Which of 11 crystals that contain aluminium has a shear modulus of 115.2 GPa, within 4.0 GPa? The shear modulus is calculated with PET-OMat-S in UPET 0.3.1, one candidate at a time.

Earlier calculations give the formation energy of each candidate, listed below.

```
candidate	structure	formation energy (eV/atom)
TaAl2Co	I4/mmm	-0.09
AlFe2Sn	Heusler	-0.01
Al3In3As5P	P3m1	-0.34
Al4Co2RhRu	I4/mmm	-0.74
Ti4Al3Si4Ge	C2	-0.42
Al4BiSb3	Cm	-0.08
Sc2Al2GaN5	Imm2	-1.29
AlIn4Sb2As3	Cm	-0.20
Al2CoNi	Pmm2	-0.36
Al3In3Sb2AsP3	P31m	-0.21
Sc2AlInN4	Cm	-1.13
```

Among crystals that contain aluminium, a higher formation energy has mostly gone with a lower shear modulus in earlier results, and the search uses this as a guide.

1. For Al2CoNi, the first candidate, the shear modulus comes out at 64.4 GPa.
2. To bring the value up, Sc2AlInN4 is chosen for its lower formation energy of -1.13 eV/atom. It yields 119.4 GPa.
3. Above target, so the search moves to Al4Co2RhRu, with a higher formation energy (-0.74 eV/atom), and obtains 113.2 GPa.

With this result the crystal in question is found, after three runs.